Finding a crystal with the right shear modulus among crystals that contain lanthanum

The question here is which of 12 crystals that contain lanthanum has a shear modulus of 14 GPa, within 1 GPa. We calculate the shear modulus one candidate at a time with PBEsol in the unnamed code. Here is the formation energy for each candidate, known from earlier calculations:

```
candidate	structure	formation energy (eV/atom)
La3ScO	Pm-3m	-1.175
La2Mg17	R-3m	-0.066
La6InAg	P-6m2	-0.165
LaGa3Rh	I4mm	-0.715
La3GaO	Pm-3m	-1.435
NaLaZr2O6	P4/mmm	-3.207
La4InTe3	I4/mmm	-1.323
La2TiInO6	R-3	-2.881
La2Al3In	Pmm2	-0.474
La2CdSiO6	R-3	-2.821
LaLuF6	P2/m	-4.014
KLaZrO4	P4/nmm	-3.104
```

Earlier results for crystals that contain lanthanum show that those with a higher formation energy mostly have a lower shear modulus, and we use this to guide the choice.

Starting with LaLuF6, the shear modulus is 34 GPa. Too high. La2CdSiO6, whose formation energy is −2.821 eV/atom, is higher in formation energy and gives 44 GPa. That went the wrong way: La2CdSiO6 took us away from the target. The formation energy is only a rough guide. Since the value was too high, La6InAg was calculated next, as its formation energy of −0.165 eV/atom was higher. The result was 13 GPa. This is the crystal we were looking for, so the search ends here.